Here we search for the pressure that gives Li5BiO (F-43m) a minimum direct gap of 0.374 eV, within 0.030 eV, using PBEsol in VASP. Keep in mind that runs can be done at 0, 2, 4 and 8 GPa and nowhere in between.

The search begins at 0 GPa, which gives 0.187 eV. The first result, taken at an end of the range, was too low. That leaves settings on one side only, so we go on with 2 GPa, which yields 0.375 eV. This meets the target within the tolerance, and the search ends.